Target: a minimum direct gap of 3.975 eV for MgZnAl3GaO8 (R3m), with a tolerance of 0.010 eV. The setting to vary is the biaxial strain in the (0001) plane, and the calculations use PBEsol in VASP. Only the settings -1.6, -0.8, 0, +0.8 and +1.6 % are available, so the search is limited to these values.

We start at 0 % and get 3.890 eV. This falls short of the target. A second run at −1.6 % shows how the value responds, giving 3.976 eV.

That is within the tolerance, and the search ends after two runs. If exactly 3.975 eV were needed, interpolation between the runs points to about −1.581 %.